From a set of 10 crystals that contain mercury, a crystal with a volume per atom of 33.0 Å³, within 0.5 Å³, is to be found. For this, PET-OMAD-S calculations in UPET are carried out on one candidate after another. For all candidates, the mean atomic mass is available beforehand, as listed below.

```
candidate	structure	mean atomic mass (u)
Cu2HgCl4	I-42m	67.07
CdHg2Te3	I-4m2	149.40
MgHgTe2	R3m	120.02
ZnCdHgS3	Cm	79.09
Li2Ga2HgAs	P3m1	71.47
Mg2ZnCd2HgTe6	C2	108.75
Cd2HgTe3	I-4m2	134.70
Zn5Hg3S8	Pm	74.07
Zn4HgTe2S3	R3m	81.35
MgHgS2	P6_3mc	72.25
```

Earlier results for crystals that contain mercury show that those with a higher mean atomic mass mostly have a larger volume per atom. This guides the choice of candidates.

The first candidate is MgHgTe2, with a calculated volume per atom of 33.9 Å³.

As the value is too high, a candidate with a lower mean atomic mass is selected, namely Mg2ZnCd2HgTe6, with 108.75 u. Its result is 32.9 Å³.

This satisfies the tolerance, so the crystal is the one sought. The search required two runs in total.